The task: find the biaxial strain in the (11-20) plane at which Zr2Al3C4 (P6_3/mmc) has a mean nearest-neighbour distance of 2.125 Å, within 0.002 Å. We use SevenNet-l3i5 in SevenNet for each run. Pick from -2, -1, 0, +1 and +2 %. Those are the only settings we can run.

The first run, at 0 %, gives 2.119 Å.

With the value too low, we look to what we know: stretching a crystal usually moves its atoms apart. This points to +1 %, which gives 2.126 Å. That is within the tolerance, so the search stops here.